We want the pressure at which TiTaSi2 (Pm) has a lattice parameter c of 7.074 Å, give or take 0.006 Å. The runs below use r2SCAN in the unnamed plane-wave code. The settings available are 0, 2.5, 5 and 7.5 GPa. No other values can be run.

The run at 0 GPa is the starting point, and it yields 7.117 Å. At this point the result is too high. The physics helps here: pressure usually shortens the lattice parameters. So 5 GPa is the sensible next step, and it returns 7.056 Å. Drawing a straight line through the last two points puts the target near 3.5 GPa. The closest setting I can use is 2.5 GPa, and it gives 7.088 Å. Between 2.5 GPa and 5 GPa the result passes through 7.074 Å, yet both land outside the tolerance. There is no setting in between to try. Of the two, 2.5 GPa comes closer, giving 7.088 Å. Interpolating linearly, the target would be reached at roughly 3.6 GPa.